### Finding the pressure that gives MgZnSn2O6 (R3) a chosen change in volume per atom

For MgZnSn2O6 (R3), the question is which pressure brings the change in volume per atom to −1.11 % within 0.20 %. Calculations with PBEsol in VASP were used to find out. For this part of the report, the only settings that could be modelled were 2, 4, 6 and 8 GPa.

I started at 4 GPa, which gives −2.42 %. The result is too low, and a second point is needed to know which way to go. At 2 GPa the value is −1.25 %. This lies close enough to the target of −1.11 %, and the search was therefore stopped after two runs.